### Biaxial strain in the (001) plane needed for MgTi2O5 (Cmcm) to reach a target mean nearest-neighbour distance

For MgTi2O5 (Cmcm), the biaxial strain in the (001) plane was sought at which the mean nearest-neighbour distance equalled 1.892 Å to within 0.001 Å. All runs used rigid-ion Morse in LAMMPS 22 Jul 2025. Runs were restricted to 0, +0.5, +1 and +1.5 %.

Run one was done at 0 % and gave 1.886 Å. It was known that stretching a crystal usually moves its atoms apart. As the current value was too low, the search moved to +1 %, which gave 1.897 Å.

A straight line through the last two runs reached the target at about +0.55 %. The nearest available setting was +0.5 %, which gave 1.892 Å. That value lay within the tolerance, and the search was closed.